Which of 15 crystals that contain lanthanum had a band gap of 3.406 eV, to within 0.100 eV, was determined by calculating one candidate at a time with PBEsol in SIESTA. Before these calculations, all structures had been relaxed using PBE.

The mean atomic mass was already known for every candidate, as listed below.

\begin{tabular}{lr}
\hline
candidate & mean atomic mass (u) \\
\hline
LaYSc2O6 (P4/mmm) & 41 \\
Ba2LaNbO6 (C2/m) & 60 \\
LaYNi2S6 (P4/mmm) & 54 \\
SrLiLaSn3O9 (P3m1) & 49 \\
LaLuAl2O6 (P4/mmm) & 46 \\
LaY5Nb2O14 (C2/m) & 45 \\
La2Be3As2P2 (Amm2) & 57 \\
LaSbTe (P4/nmm) & 129 \\
LaYGa2O6 (P4/mmm) & 46 \\
LaYSb2 (R-3m) & 118 \\
LaMn2Ge2 (I4/mmm) & 79 \\
La2YNbO7 (Ama2) & 52 \\
SrLiLaHf3O9 (P3m1) & 61 \\
La2Be3As3P (Amm2) & 62 \\
LaScAl2O6 (P-3m1) & 33 \\
\hline
\end{tabular}

Among crystals that contain lanthanum, a higher mean atomic mass had mostly gone with a smaller band gap in earlier results, and the candidates were chosen accordingly.

The search started with Ba2LaNbO6, for which the result was 2.984 eV. The result fell short of the target, and LaYNi2S6, whose mean atomic mass was 54 u, was chosen for its lower mean atomic mass. It gave 0.000 eV. With LaYNi2S6, the result went the wrong way despite the rule of thumb, which showed that the mean atomic mass alone did not settle the matter. The search was continued. A result that low called for a lower mean atomic mass. The next candidate, LaScAl2O6, with a mean atomic mass of 33 u, gave 3.371 eV. This was the crystal that had been looked for, and the search ended.